# Screening crystals that contain rubidium for a chosen elastic constant C44

The task is to find which of 9 crystals that contain rubidium reaches an elastic constant C44 of 3.72 GPa ±0.60 GPa. Candidates are run one by one with PET-OMAD-S in UPET. Each candidate's volume per atom, from earlier calculations:

```
candidate     structure  volume per atom (Å³)
RbLaSe2            R-3m                  33.2
RbInSe2            R-3m                  28.2
RbLiH2           P4/mmm                  18.9
Rb2Se      antifluorite                  41.9
RbSr2AsI2         P-6m2                  38.0
Rb2Te      antifluorite                  49.9
Rb2S       antifluorite                  37.6
RbScS2             R-3m                  23.5
Rb2PtCl4         P4/mmm                  31.6
```

For crystals that contain rubidium, previous calculations show volume per atom and elastic constant C44 mostly moving in opposite directions: a larger volume per atom, a lower elastic constant C44. The choice follows from that. First up: RbInSe2, giving 19.90 GPa. Since the value is too high, the next candidate is Rb2Se, whose volume per atom is larger (41.9 Å³). Result: 3.86 GPa. So this one matches 3.72 GPa, and the search ends here.